The target was a surface energy of 0.480 J/m² for PtTe2 (CdI2 type), within 0.010 J/m², reached by varying the thickness of a film with (10-10) faces. The calculations used MACE-MPA-0 in MACE. Runs were possible only at 3.5, 7, 10.5 and 14 Å.

The first run, at 14 Å, gave 0.511 J/m².

Since the opening run sat at the edge of the available settings and came out too high, only one direction was left to search. 10.5 Å followed and returned 0.486 J/m². The run at 10.5 Å gave 0.486 J/m², which met the target of 0.480 J/m². In total, two runs were made.